The task is to find a biaxial strain in the (010) plane for GaIn2N3 (Cm). At that biaxial strain in the (010) plane, the density should be 6.738 g/cm³, within 0.006 g/cm³. Calculations with PBEsol in VASP 6.6.1 answer this. The settings at which a calculation may be performed are restricted to -1.5, -1, -0.5 and 0 %.

At −1 %, the first run yields 6.818 g/cm³. So far the result was too high. It is known that stretching a crystal usually lowers its density. That pointed to 0 % as the next setting. The run gave 6.740 g/cm³. The target is 6.738 g/cm³, and this is within the tolerance. We stop here.